# Screening of crystals of space group P2/m that contain oxygen by density

This section describes a search among 8 crystals of space group P2/m that contain oxygen for a density of 4.3 g/cm³, with a tolerance of 0.1 g/cm³. Calculations are performed with SevenNet-l3i5 in SevenNet, one candidate at a time. The mean atomic mass of each candidate is already known and is listed in the following table.

| candidate | mean atomic mass (u) |
|---|---|
| GeSn3O8 | 46 |
| Nb2O5 | 38 |
| GaInAg2O4 | 58 |
| BaSrZrHfO6 | 59 |
| ZrSi3O8 | 25 |
| Zr3SiO8 | 36 |
| Hf3SiO8 | 58 |
| Ti3SiO8 | 25 |

Candidates are selected using a trend found in earlier results for crystals of space group P2/m that contain oxygen: those with a higher mean atomic mass mostly have a higher density.

A first calculation is made for BaSrZrHfO6, yielding 6.7 g/cm³. This result is above the target, so a crystal with a lower mean atomic mass is taken next: Nb2O5, whose mean atomic mass is 38 u. It gives 4.4 g/cm³. The search ends here, since this crystal reaches the target of 4.3 g/cm³ within the tolerance after two runs.